Using VASP 6.6.1 at the PBE level, we search for the pressure that brings the mean nearest-neighbour distance of Ca2ZnN2 (I4/mmm) to 2.01 Å within 0.01 Å. We considered exclusively the values 0, 4, 8 and 16 GPa.

We start at 0 GPa and obtain 2.06 Å. At this stage the result is too high. It is known that pressure usually brings the atoms closer together. The search therefore moves to 8 GPa, which yields 2.03 Å. A straight line through the last two runs reaches the target near 13.3 GPa. The nearest available setting, 16 GPa, gives 2.01 Å. Since this matches the target of 2.01 Å within the tolerance, no further runs are needed.